For LiCl (rock salt), the uniaxial strain along z giving a band gap of 6.46 eV, within 0.01 eV, was sought. The runs used PBEsol in the unnamed code. Runs were available for -3, -2.5, -2, -1.5, -1, -0.5, 0, +0.5, +1, +1.5, +2, +2.5 and +3 %, and only for these.

The search began at +1 %, which gave 6.27 eV. Since the result was too low and a single run gave no direction, a second run followed at +3 %. The result was 6.13 eV. From the last two runs, a linear estimate placed the target near −1.71 %. Since −1.5 % was the closest available setting, it was used, giving 6.43 eV. The straight line through the last two points crossed the target at about −1.95 %. At −2 %, the nearest setting, the result was 6.45 eV. The result lay within the tolerance of the target, so no further runs were made.